We look for a density of 3.026 g/cm³, within 0.200 g/cm³, among 8 crystals that contain lithium, calculating one candidate at a time with PBEsol in VASP. Each candidate's mean atomic mass is already available:

| candidate | structure | mean atomic mass (u) |
|---|---|---|
| Li2Sb | P4/nmm | 45.2 |
| RbLiAu2 | P4/mmm | 121.6 |
| LiTa2AuO6 | R3 | 66.2 |
| Li2Zn3Te4 | P-43m | 80.0 |
| LiInO2 | I4_1/amd | 38.4 |
| LiSbS2 | R-3m | 48.2 |
| Li2FeO4 | Cmcm | 19.1 |
| Li4Mn4As3P | Amm2 | 41.9 |

We can use a trend from earlier results: in crystals that contain lithium, a higher mean atomic mass usually comes with a higher density.

Starting with Li2Sb, we get a density of 3.866 g/cm³. That is too high, so the next crystal should have a lower mean atomic mass: LiInO2, with 38.4 u. It gives 5.852 g/cm³. Against the rule of thumb, LiInO2 took us away from the target. The mean atomic mass alone does not decide the result, so the search goes on. Since the value is too high, the next candidate has a lower mean atomic mass: Li2FeO4 with 19.1 u, giving 3.022 g/cm³. That is close enough to the target of 3.026 g/cm³, so this crystal is the answer.